### Determination of the pressure at which In2SeS (P6_3mc) attains a target volume per atom

The aim was to find the pressure for which the volume per atom of In2SeS (P6_3mc) equals 27.041 Å³ to within 0.100 Å³. To this end, PET-OMat-S+D3(BJ) calculations were run with UPET. For this search, computations are limited to the settings 0, 1, 2 and 4 GPa.

The search was started at 2 GPa. The result was 26.368 Å³. So far the result is too low. It is known that pressure lowers the volume per atom. Accordingly, 1 GPa is chosen as the next setting, and 27.045 Å³ is obtained.

The target of 27.041 Å³ is thus met within the tolerance, and the search is ended after two runs. By interpolation between the runs, exactly 27.041 Å³ would be reached at about 1.01 GPa.